Which of the 9 elemental crystals has an elastic constant C33 of 248 GPa, within 20 GPa? To answer this, candidates were calculated one after another with PET-OMat-S in UPET. Earlier calculations provide the volume per atom of each candidate. These are collected in the following table.

| candidate | structure | volume per atom (Å³) |
|---|---|---|
| Hf | P6/mmm | 22.26 |
| Ru | hcp | 13.77 |
| Sb | R-3m | 32.02 |
| C | R-3 | 5.67 |
| Te | P3_221 | 35.17 |
| Ga | I4/mmm | 18.86 |
| Y | P6_3/mmc | 32.33 |
| Al | P6_3/mmc | 16.44 |
| Ti | P6/mmm | 17.14 |

The selection relied on a trend seen in earlier results for elemental crystals, in which a larger volume per atom usually accompanies a lower elastic constant C33. For the first candidate, Ga, the calculation gave 58 GPa. To raise the value, a candidate with a smaller volume per atom was selected. Ru, with 13.77 Å³, gave 604 GPa. Linear estimation from the two most recent results points to a volume per atom of about 17.09 Å³. Among the remaining crystals, Ti, with 17.14 Å³, is closest and gave 259 GPa. This crystal thus satisfies the target of 248 GPa and concludes the search.